Using UPET and PET-OMat-S, we look for the thickness of a film with (001) faces at which the calculated mean nearest-neighbour distance of SiO2 (rutile) equals 1.704 Å, allowing a deviation of 0.003 Å. Only 4, 8.1, 12.1 and 16.2 Å are available as settings for the runs, and any answer must be chosen from among them.

We begin with a run at 12.1 Å, which gives 1.733 Å. This is too high, and from a single run we cannot tell which way to go, so we make a second run at 4 Å. It gives 1.669 Å. Since the results at 4 Å and 12.1 Å bracket the target, the next run is at 8.1 Å, in between, and gives 1.704 Å. This meets the target of 1.704 Å within the tolerance, and the search is complete.